Identifying a crystal of specified band gap among crystals that contain potassium

This search examines 12 crystals that contain potassium for a band gap of 3.44 eV, with a tolerance of 0.10 eV. Each candidate is calculated individually with PBEsol, using GPAW 26.7.0. Structural relaxation was carried out beforehand with a different method, PBE.

As a basis for the selection, the table lists the previously known mean atomic mass of each candidate.

```
candidate,mean atomic mass (u)
K2TaNbS6 (Pmm2),54.4
KCu4As2 (R-3m),63.3
KNiS2 (C2/c),40.5
KZrAuS3 (Cmcm),70.6
KAu3S2 (C2/m),115.7
KZnF3 (cubic perovskite),32.3
KYS2 (R-3m),48.0
KZrTiBiO6 (Cm),48.3
KNaTe2H2 (Pm),53.2
KTi2BiO6 (Amm2),44.0
K2TaNbO6 (P4mm),44.8
KNaPbPN (Pmm2),62.9
```

In earlier results for crystals that contain potassium, the crystals with a higher mean atomic mass mostly have a smaller band gap. The search makes use of this.

The first calculation, for KZrAuS3, gives 0.62 eV. This is too low, so a crystal with a lower mean atomic mass is taken next. The choice is KNiS2, with a mean atomic mass of 40.5 u, and it gives 0.00 eV. For KNiS2 the result departs from the target rather than approaching it. The mean atomic mass therefore cannot be the sole guide, and further candidates are examined. Since the result is too low, the search moves to a lower mean atomic mass. The candidate KZnF3, whose mean atomic mass is 32.3 u, gives 3.43 eV. This result matches the target within the tolerance, so the crystal is the one being looked for. The search required three runs.